**Adjusting the pressure to reach a set Fermi velocity in LaC2 (I4/mmm)**

We sought the pressure at which the Fermi velocity of LaC2 (I4/mmm) reaches 7.459 ×10⁵ m/s to within 0.020 ×10⁵ m/s, using PBE calculations in VASP. Runs are available at 0, 2, 4, 6 and 8 GPa and at no other settings.

An initial calculation at 0 GPa returned 7.094 ×10⁵ m/s. The result at the limiting setting was too low, which left a single direction open for the search. The value obtained with 4 GPa was 7.348 ×10⁵ m/s. A straight line through the last two points reaches the target at about 5.7 GPa. The nearest available setting is 6 GPa, which gave 7.458 ×10⁵ m/s. The result is within the tolerance, and no further runs were needed. In total the search took three runs.